At which share of Ta replaced by Nb does Ta2O5 (Pbam) attain a volume per atom of 17.879 Å³, within a tolerance of 0.006 Å³? Calculations with PBE in the unnamed plane-wave code are used to answer this. Runs can be carried out at 0, 25, 50, 75 and 100 % only.

A first calculation is carried out at 100 %. It gives 17.848 Å³. At the extreme setting used first, the computed value is too low. The remaining settings lie on a single side, and 50 % is taken next. It gives 17.901 Å³. The straight line through the two latest results crosses the target at about 71 %. Accordingly, the next run is made at 75 %, the closest available setting. It gives 17.876 Å³. The result matches the target within the tolerance, and the workflow stops after three runs.